## Solution: choosing among crystals that contain selenium by minimum direct gap

Using r2SCAN+rVV10 in the unnamed code, we calculate the minimum direct gap of 10 crystals that contain selenium one by one until we find a minimum direct gap of 0.82 eV within 0.07 eV. The volume per atom of every candidate is already known from previous calculations. The values are collected here:

| candidate | structure | volume per atom (Å³) |
|---|---|---|
| Sb4Se3S3 | P2/m | 26.2 |
| GaInSeS | P-6m2 | 25.4 |
| BiSbSe3 | R3m | 28.1 |
| CaSe2 | I4/mmm | 26.4 |
| TaCu3Se4 | P-43m | 22.1 |
| LiInSe2 | Pna2_1 | 25.9 |
| Bi3SbTe3Se3 | Pm | 31.4 |
| Th2SeS5 | Pm | 26.3 |
| ZrPtSe4 | P2/m | 23.5 |
| Bi2Te2Se | R-3m | 33.0 |

Earlier results for crystals that contain selenium show that those with a larger volume per atom mostly have a smaller minimum direct gap. We use this to decide which candidate to try next.

We start with TaCu3Se4 and obtain 2.17 eV. The value exceeds the target, so CaSe2, with a larger volume per atom of 26.4 Å³, comes next and gives 0.81 eV. So this is the crystal we were looking for.